# Identifying a crystal with a specified density among crystals that contain sulfur

The task is to identify, among 9 crystals that contain sulfur, one with a density of 5.24 g/cm³ within 0.10 g/cm³. Calculations with PET-OMAD-S in UPET 0.3.1 are carried out for one candidate at a time. The mean atomic mass of each candidate is already known and is listed in the following table.

```
candidate      structure  mean atomic mass (u)
Zn6Te2SeS3          Pmm2                 68.55
Mg3Zn2HgSe2S4         Cm                 57.54
CuAg2PS4             I-4                 54.81
ZnCd3Se2S2          Pmm2                 78.08
Li2VCuS4           P-42m                 32.08
Ga2Tl2TeSeS2        Pma2                102.36
Mg3BeSeS3            R3m                 32.13
MgCdTeS             Pmm2                 74.09
CsKMgS2            P-4m2                 52.09
```

For crystals that contain sulfur, a higher mean atomic mass has mostly been accompanied by a higher density in earlier results. This relation is used to direct the search.

The first candidate is MgCdTeS, whose density comes out as 4.35 g/cm³. The last result is too low, so a crystal with a higher mean atomic mass was taken next: ZnCd3Se2S2, with a mean atomic mass of 78.08 u. It gave 5.22 g/cm³. The result matches the target of 5.24 g/cm³, so this is the crystal that was looked for.